A target formation energy among crystals that contain silver

We look among 9 crystals that contain silver for one whose formation energy is 0.133 eV/atom, to within 0.030 eV/atom. Each candidate is calculated separately with PBEsol in GPAW 26.7.0. For each candidate we already have the mean atomic mass:

```
candidate    structure  mean atomic mass (u)
Ca2ZnAg           Amm2                  63.4
AgAu6Sn5          P3m1                 156.9
Ag2AuSb3          Fmm2                 129.7
CuAgSn2          P-3m1                 102.2
NiAg3             Pmm2                  95.6
NaCu3Ag2Cl6       P31m                  53.5
ScAgS2           I-42d                  54.2
Ag3AuSn4          P2/m                 124.4
AgAuS             Fddd                 112.3
```

Among crystals that contain silver, a higher mean atomic mass has mostly gone with a higher formation energy in earlier results, so the search uses that. Starting with Ag3AuSn4, we get a formation energy of -0.069 eV/atom. Below target. Next is Ag2AuSb3, with a higher mean atomic mass of 129.7 u. Result: 0.133 eV/atom. So this is the crystal we were looking for.